At which biaxial strain in the (0001) plane does the volume per atom of HfTi3C3N (R3m) reach 10.59 Å³, within 0.01 Å³? This was determined with PET-OMat-S calculations in UPET. Runs are restricted to -1.5, -1, -0.5 and 0 %.

At 0 %, the initial value is 10.66 Å³.

It is known that stretching a crystal usually gives it more volume. With the current value too high, -0.5 % is chosen next and yields 10.59 Å³.

This lies within the tolerance, so the search ends here.